Target: an effective hole mass of 0.884 mₑ, within 0.020 mₑ, among 15 crystals that contain nitrogen. Each candidate is calculated separately with LAK in VASP. The crystal structures were relaxed beforehand with PBEsol.

The minimum direct gap of each candidate, known from earlier calculations, is listed below.

| candidate | structure | minimum direct gap (eV) |
|---|---|---|
| ScAlGaN3 | P3m1 | 2.73 |
| AlN | wurtzite | 5.29 |
| YSc2AlN4 | I4/mmm | 0.97 |
| ScAlN2 | C2/m | 2.43 |
| Sc3InN4 | R-3m | 2.27 |
| Sc7GaN8 | P-6m2 | 2.10 |
| Al7BN8 | P3m1 | 4.76 |
| Y2GaN3 | P3m1 | 2.10 |
| GaInN2 | R-3m | 1.66 |
| Y6ScGaN8 | P2/m | 0.93 |
| Y2GaInN4 | R3m | 1.92 |
| Y2ScAlN4 | C2/m | 1.88 |
| B2PN | R3m | 1.77 |
| Y7GaN8 | P-6m2 | 1.67 |
| YSc2AlN4 | Pm | 2.65 |

Among crystals that contain nitrogen, a larger minimum direct gap mostly goes with a larger effective hole mass, according to earlier results. The choice of the next candidate follows this trend.

Run 1: ScAlN2, effective hole mass 0.510 mₑ. Below target, so the next choice is ScAlGaN3, with a larger minimum direct gap of 2.73 eV. It yields 0.736 mₑ. The result is too low. Al7BN8, with a larger minimum direct gap of 4.76 eV, follows and gives 0.882 mₑ. This is within the tolerance of the target, so this crystal is the one sought.